Candidates from a set of 13 films that contain arsenic are calculated one at a time with PBEsol in VASP 6.6.1, until one shows an ionisation energy of 5.16 eV within 0.05 eV. The following table gives the band gap of each candidate as obtained in earlier calculations.

<table>
<tr><th>candidate</th><th>crystal structure</th><th>film</th><th>band gap (eV)</th></tr>
<tr><td>ZnSnAs2(110)</td><td>I-42d</td><td>8.3 Å</td><td>0.41</td></tr>
<tr><td>AlIn2Sb2As(010)</td><td>Imm2</td><td>19.9 Å</td><td>0.35</td></tr>
<tr><td>AlGa4As5(100)</td><td>Imm2</td><td>8.1 Å</td><td>0.97</td></tr>
<tr><td>Al2Ga2InAs5(100)</td><td>I-4m2</td><td>8.1 Å</td><td>0.87</td></tr>
<tr><td>GaInAsN(11-20)</td><td>P3m1</td><td>3.6 Å</td><td>1.38</td></tr>
<tr><td>AlInAsP(11-20)</td><td>R3m</td><td>12.2 Å</td><td>0.98</td></tr>
<tr><td>NaAsF6(001)</td><td>Fm-3m</td><td>8.1 Å</td><td>5.26</td></tr>
<tr><td>Al4GaAs2P3(11-20)</td><td>R3m</td><td>3.9 Å</td><td>1.94</td></tr>
<tr><td>Al2InAs3(100)</td><td>I-4m2</td><td>4.1 Å</td><td>1.58</td></tr>
<tr><td>K4ZnAsP(11-20)</td><td>R3m</td><td>11.3 Å</td><td>0.59</td></tr>
<tr><td>Ga3AsP2(11-20)</td><td>P3m1</td><td>3.9 Å</td><td>1.67</td></tr>
<tr><td>Al5SbAs4(100)</td><td>I-4m2</td><td>4.1 Å</td><td>1.33</td></tr>
<tr><td>In5Sb2As3(11-20)</td><td>R3m</td><td>4.4 Å</td><td>1.30</td></tr>
</table>

For films that contain arsenic, earlier results link a larger band gap to a higher ionisation energy in most cases, which directs the search.

A first calculation for ZnSnAs2(110) gives 4.87 eV.

To bring the value up, we select K4ZnAsP(11-20), whose band gap of 0.59 eV is larger, and obtain 2.80 eV.

Here K4ZnAsP(11-20) breaks the expected trend, ending further from the target, and band gap therefore cannot decide alone. The search continues. Since the result is too low, the next candidate has a larger band gap. For Al4GaAs2P3(11-20) (1.94 eV), we obtain 5.75 eV.

The last two results place the target at a band gap of about 1.67 eV on a straight line. Nearest among the remaining crystals is Ga3AsP2(11-20) (1.67 eV), which gave 5.45 eV.

To bring the value down, we select Al5SbAs4(100), whose band gap of 1.33 eV is smaller, and obtain 5.08 eV.

The straight line through the last two results meets the target at a band gap of about 1.40 eV, so GaInAsN(11-20), with 1.38 eV, comes next. It gives 5.17 eV.

With this result, the search finds the crystal that matches the target of 5.16 eV.